A search of crystals that contain gallium for a target mean nearest-neighbour distance

We wish to identify which of 9 crystals that contain gallium comes within 0.02 Å of a mean nearest-neighbour distance of 2.54 Å. Each candidate is calculated separately in UPET 0.3.1 with PET-MAD-S 1.6+D3(BJ).

Before we begin, we collect the known values of mean atomic mass for all candidates in a table.

| candidate | mean atomic mass (u) |
|---|---|
| MgGaInO4 (R3m) | 39 |
| Ga3In3Sb2As4 (Cm) | 91 |
| Al5Ga3As8 (Cm) | 59 |
| YGaSb2 (P3m1) | 101 |
| Ga2In2TeSeS2 (P3m1) | 80 |
| GaInS2 (P6_3mc) | 62 |
| ScGaN2 (C2/m) | 36 |
| YGa2N3 (P-3m1) | 45 |
| GaAlAs2 (Cm) | 62 |

It helps to know a trend seen in earlier results for crystals that contain gallium: a higher mean atomic mass usually comes with a larger mean nearest-neighbour distance. We rely on this trend when picking candidates. To begin with, we calculate YGa2N3 and find a mean nearest-neighbour distance of 2.19 Å. This is too low, so we next choose a crystal with a higher mean atomic mass: Ga2In2TeSeS2, whose mean atomic mass is 80 u. It gives 2.55 Å. This crystal therefore meets the target of 2.54 Å, and the search is complete. It took two runs.